**Minimum direct gap of TiSiC2 (P6_3mc) as a function of biaxial strain in the (0001) plane**

Using FLEUR MaX-R8.1 with PBEsol, we search for the biaxial strain in the (0001) plane that brings the minimum direct gap of TiSiC2 (P6_3mc) to 1.145 eV within 0.007 eV. Calculations are available only at -1.5, 0, +1.5 and +3 %.

The run at 0 % returns 1.165 eV. The result lies above the target. To find the direction, we calculate at +1.5 % and obtain 1.216 eV.

The last step moved the wrong way. The next run, at -1.5 %, gives 1.147 eV. This is within tolerance, and the search ends.